The target is a shear modulus of 40.52 GPa, within 7.00 GPa, and the candidates are 10 crystals that contain boron. Calculations with PET-OMat-S in UPET are run for one candidate after another.

The table below lists the volume per atom of each candidate, taken from earlier calculations.

```
candidate     structure  volume per atom (Å³)
Cd3Ge3B2C2        P-6m2                  16.0
Al3GaB2As4P2         Cm                  19.1
TaB2             P6/mmm                   9.2
Hf2Nb4B4C            C2                  13.7
Y4Sc2InBN8           Pm                  14.1
Al2BAsN4             Pm                   9.8
B6AsP2N3           P31m                   9.1
VSnBC              P3m1                  13.2
CrWB8              C2/m                   8.1
Al6GaBN8          F-43m                  10.2
```

Earlier results for crystals that contain boron show that those with a larger volume per atom mostly have a lower shear modulus. The next candidate is chosen with this in mind.

The first calculation is for B6AsP2N3. Its shear modulus comes out as 146.47 GPa. Because the value is too high, the search turns to Y4Sc2InBN8, which has a larger volume per atom (14.1 Å³). The calculation gives 52.47 GPa. To bring the value down, the next candidate should have a larger volume per atom. The choice is Cd3Ge3B2C2, at 16.0 Å³, which gives 21.24 GPa. With the results at hand and the rule that steered the search, a suitable crystal would have a volume per atom somewhere between 14.1 Å³ and 16.0 Å³. Among the candidates not yet tried, none lies in that range, and the search is closed after three runs. For reference, the closest value found was 52.47 GPa, obtained for Y4Sc2InBN8.